For SiC (zinc blende), the question was at which biaxial strain in the (111) plane its band gap would equal 1.319 eV, to within 0.005 eV. Runs with PW91 in FLEUR were made to answer it. These calculations were based on structures that had earlier been relaxed with PBE. The calculations were restricted to the settings -1.5, -1, -0.5 and 0 %, and no other values were accessible.

The search began at -0.5 %, which gave 1.385 eV. Too high a value had been obtained, and with only one run the direction was unclear. At -1.5 %, the second run gave 1.319 eV. The result lay within the tolerance of the target, so the search for 1.319 eV was complete after two runs.